Which of 14 crystals that contain zirconium has a mean nearest-neighbour distance of 2.879 Å, within 0.030 Å? We calculate the mean nearest-neighbour distance for one candidate at a time. Each run uses MACE-MPA-0 in MACE 0.3.16. Each candidate comes with a known mean atomic mass. Here are the values.

```
candidate           mean atomic mass (u)
ZrTaC2 (Fd-3m)                        74
Zr2HfN3 (P2/m)                        67
ZrCu (CsCl type)                      77
Zr5HfN6 (P-6m2)                       60
ZrCdSeO2 (P4/mmm)                     63
ZrSi3Ge2N8 (Pm)                       31
ZrIr3 (Cu3Au type)                   167
Zr2TiN3 (Immm)                        45
ZrNbSi8Ge2 (Amm2)                     46
ZrTiCd2O6 (P4/mmm)                    46
Zr2SiC (Pmc2_1)                       56
Ba3ZrTiSnO9 (Amm2)                    54
ZrRuN2 (P-6m2)                        55
Zr2Ag (Fd-3m)                         97
```

Earlier results for crystals that contain zirconium show a trend. Those with a higher mean atomic mass mostly have a larger mean nearest-neighbour distance. We use this to choose the next candidate.

1. ZrCdSeO2 is calculated first. Its mean nearest-neighbour distance is 2.376 Å.
2. Too low. We move to a higher mean atomic mass and choose Zr2Ag (97 u). The result is 2.869 Å.

The value agrees with 2.879 Å within the tolerance. So this crystal is the one we wanted.